At which strain along [0001] under uniaxial stress does the minimum direct gap of ScAlO3 (R3c) equal 4.821 eV, within 0.020 eV? Calculations with PBEsol in ABINIT 10.8.3 settle it. Only -3.6, -2.4, -1.2 and 0 % can be used. Other settings are not available for runs.

The search starts at 0 %. The result is 4.889 eV. The first run used the setting at one end of the range. Its value was too high. Only settings on one side remain. The next run uses -2.4 %. It gives 4.851 eV. A linear estimate from the last two runs points to about -4.3 %. The closest setting that can be used is -3.6 %. The result there is 4.771 eV. The search ends without a match. The results for -3.6 % and -2.4 % bracket 4.821 eV. No setting lies between them. Neither is close enough. The best is -2.4 %, which gives 4.851 eV. A line through both results crosses the target near -2.9 %.